### Finding the strain along [110] under uniaxial stress that sets the density of GaSe (I4/mcm)

For GaSe (I4/mcm), we search for the strain along [110] under uniaxial stress that gives a density of 5.261 g/cm³ within 0.007 g/cm³. The runs use r2SCAN in VASP 6.6.1. Calculations are available only at -2.4, -1.2, 0, +1.2 and +2.4 %.

At 0 %, the result is 5.192 g/cm³.

The value so far is too low. Since stretching a crystal usually lowers its density, the next run uses -1.2 %. It gives 5.228 g/cm³.

Drawing a straight line through the last two results points to about -2.3 %. At the nearest setting, -2.4 %, the result is 5.264 g/cm³.

This value is close enough to 5.261 g/cm³. The search is complete after three runs.

A full list of the runs, in order, is given below.

| strain (%) | density (g/cm³) |
|---|---|
| 0 | 5.192 |
| -1.2 | 5.228 |
| -2.4 | 5.264 |